Question: which of 11 crystals that contain silicon has a volume per atom of 10.8 Å³, within 0.1 Å³? We calculate the volume per atom one candidate at a time, using revPBE+D4 in VASP.

The mean atomic mass is already known for every candidate. It is listed below.

```json
[
  {"candidate": "NiSi2 (fluorite)", "mean atomic mass (u)": 38},
  {"candidate": "WSi2 (I4/mmm)", "mean atomic mass (u)": 80},
  {"candidate": "Ni2Si (P6_3/mmc)", "mean atomic mass (u)": 48},
  {"candidate": "SiC (zinc blende)", "mean atomic mass (u)": 20},
  {"candidate": "TaSi2 (P6_422)", "mean atomic mass (u)": 79},
  {"candidate": "SiC (P6_3mc)", "mean atomic mass (u)": 20},
  {"candidate": "TiSi2 (Fddd)", "mean atomic mass (u)": 35},
  {"candidate": "MoSi2 (P6_222)", "mean atomic mass (u)": 51},
  {"candidate": "SiC (wurtzite)", "mean atomic mass (u)": 20},
  {"candidate": "HfSiO4 (I4_1/amd)", "mean atomic mass (u)": 45},
  {"candidate": "SiO (CsCl type)", "mean atomic mass (u)": 22}
]
```

Earlier results for crystals that contain silicon show a trend. Those with a higher mean atomic mass mostly have a larger volume per atom. We use this to guide the choice. The first candidate is NiSi2. Its volume per atom comes out as 12.8 Å³. Above target. The next choice is SiC (P6_3mc), with a lower mean atomic mass of 20 u. Its result is 10.2 Å³. The last two results suggest, by a straight line, a mean atomic mass of about 24 u. Among those left, SiO is nearest with 22 u. It yields 10.8 Å³. This crystal matches the target within the tolerance. The search is done.